The task in this exercise is to find the strain along [1-100] under uniaxial stress that brings the minimum direct gap of WS2 (P6_3/mmc) to 1.794 eV, to within 0.008 eV, using PBE+D3(BJ) as implemented in GPAW. Calculations are available only at the following settings: -1.5, -0.75, 0, +0.75 and +1.5 %.

At 0 %, the first result is 1.833 eV. So far the value is above the target. A second point at -1.5 % gives 1.915 eV. Next, a straight line through the two latest points suggests about +0.71 %. The nearest available choice, +0.75 %, yields 1.792 eV. Since this result is within the tolerance of the target, no further run is needed.